### On the biaxial strain in the (001) plane required for a given in-plane stress of HfNb2Pb3O9 (Cmmm)

For HfNb2Pb3O9 (Cmmm), the biaxial strain in the (001) plane is sought at which the in-plane stress comes to 1.530 GPa, within 0.300 GPa. Each run is a calculation with PET-OMat-S in UPET. The set of settings at which calculations were possible is limited to -1, -0.5, +0.5 and +1 %.

A first run is made at -1 %, giving -3.639 GPa. At this stage the result is too low. It is known that more stretching needs more tensile stress, and the search therefore moves to +0.5 %. This setting gives 1.656 GPa. This lies within the tolerance around the target of 1.530 GPa, and the search ends after two runs.